The minimum direct gap of CaCO3 (R-3c) as a function of pressure

Using PBE in CP2K 2026.2, we search for the pressure that gives CaCO3 (R-3c) a minimum direct gap of 5.23 eV, within a tolerance of 0.01 eV. The geometries come from an earlier relaxation with r2SCAN. Only the settings 0, 5, 10 and 20 GPa can actually be computed here.

The first run, at 0 GPa, gives 5.19 eV. We started at the edge of the range and landed too low. From here the search can only go one way, so we try 10 GPa. This gives 5.26 eV. Going by a straight line through the two latest runs, the target sits at about 5.7 GPa. We run at 5 GPa and obtain 5.23 eV. That is within the tolerance, so the search ends here after three runs.